This search aimed to find the strain along [100] under uniaxial stress that brings the volume per atom of Bi4AsBrO4 (C2/m) to 19.940 Å³, within 0.020 Å³. All runs used PBE in GPAW 26.7.0. The possible settings were -3, -2, -1 and 0 %, and runs were restricted to these.

The search began at 0 %. The result was 20.075 Å³. Because stretching a crystal usually gives it more volume and the last result was too high, the next setting followed directly: -1 %. Its run gave 19.954 Å³. It lay within the tolerance, and the search stopped there.